For Al3AsP2 (P3m1), we look for the biaxial strain in the (0001) plane at which the volume per atom comes to 20.82 Å³ within 0.03 Å³. All runs use MACE-MPA-0 and are done in MACE 0.3.16. Runs can be done at -2.4, -1.6, -0.8 and 0 %, but not at any setting in between or beyond.

The first run, at 0 %, gives 21.50 Å³.

The value we have is too high, and we know that stretching a crystal usually gives it more volume. That points us to -0.8 %. This run gives 21.27 Å³.

From a straight line through the two latest results, the target should be reached at about -2.37 %. Running at -2.4 %, the nearest option, gives 20.81 Å³.

That is close enough to the target of 20.82 Å³, so the search ends after three runs.